## A search for band gap among crystals of three elements

Among 12 crystals of three elements, which one reaches a band gap of 1.0 eV, within 0.1 eV? Calculations with r2SCAN in VASP 6.6.1 go through them one at a time. The mean atomic mass of each candidate is already known and is listed below.

```json
[
  {"candidate": "LiNbO3 (cubic perovskite)", "mean atomic mass (u)": 29.57},
  {"candidate": "Al3Sb2P (Imm2)", "mean atomic mass (u)": 59.24},
  {"candidate": "KAgF2 (R-3m)", "mean atomic mass (u)": 46.24},
  {"candidate": "Ga3AlAs4 (P-43m)", "mean atomic mass (u)": 66.98},
  {"candidate": "BeSnSb2 (P3m1)", "mean atomic mass (u)": 92.81},
  {"candidate": "Rb2BaS2 (P-3m1)", "mean atomic mass (u)": 74.48},
  {"candidate": "Ti2TeS (P-6m2)", "mean atomic mass (u)": 63.85},
  {"candidate": "GaCuSe2 (I-42d)", "mean atomic mass (u)": 72.80},
  {"candidate": "Na3HSe (Pm-3m)", "mean atomic mass (u)": 29.79},
  {"candidate": "BeSiSb2 (P-4m2)", "mean atomic mass (u)": 70.15},
  {"candidate": "Cd3HgTe4 (I-42m)", "mean atomic mass (u)": 131.03},
  {"candidate": "La3AlN4 (Pm)", "mean atomic mass (u)": 62.47}
]
```

For crystals of three elements, earlier data suggest the mean atomic mass and the band gap mostly move in opposite directions: a higher mean atomic mass usually means a smaller band gap. This steers the search.

We start with Ti2TeS. Its band gap comes out at 0.0 eV.

That is too low, so a crystal with a lower mean atomic mass is next: KAgF2, whose mean atomic mass is 46.24 u. It gives 2.2 eV.

Using a linear estimate, a mean atomic mass of about 55.85 u should hit the target. The best match left is Al3Sb2P, with 59.24 u, and its result is 1.2 eV.

By a straight line through the two latest points, the target corresponds to a mean atomic mass of about 61.84 u. We pick La3AlN4, at 62.47 u, and get 1.1 eV.

This is the crystal we were looking for, found after four runs.